The task: find one of 11 crystals of space group P3m1 whose elastic constant C13 is 59.34 GPa, within 5.00 GPa. We calculate candidates one by one with PET-OMat-S in UPET. Here is the volume per atom of each candidate, as known from earlier calculations.

| candidate | volume per atom (Å³) |
|---|---|
| CdHgTeS | 31.6 |
| CoNiPCl | 15.6 |
| Sc2CS | 20.1 |
| V4MoAs4C | 14.1 |
| Co2RuMo3Si3 | 15.1 |
| MgZnHgTe3 | 33.6 |
| MnZnPI | 22.6 |
| Zn6TeSe5 | 24.6 |
| MoSnPbC | 21.6 |
| AlCoCu2 | 12.3 |
| VMoC | 11.8 |

Earlier results for crystals of space group P3m1 show that those with a larger volume per atom mostly have a lower elastic constant C13. We use this to guide the choice.

We start with V4MoAs4C. The result is 137.06 GPa. The result lies above the target. The next candidate needs a larger volume per atom. We take Zn6TeSe5 (24.6 Å³) and get 29.11 GPa. A straight line through the two latest results points to a volume per atom near 21.7 Å³. The remaining candidate closest to this is MoSnPbC (21.6 Å³). The calculation yields 28.11 GPa. Against expectation, MoSnPbC takes us further from the target. Other factors besides the volume per atom matter. We keep searching. We need a higher value, so we move to a smaller volume per atom. CoNiPCl has 15.6 Å³ and gives 55.85 GPa. This is within the tolerance of the target, and the search stops after four runs.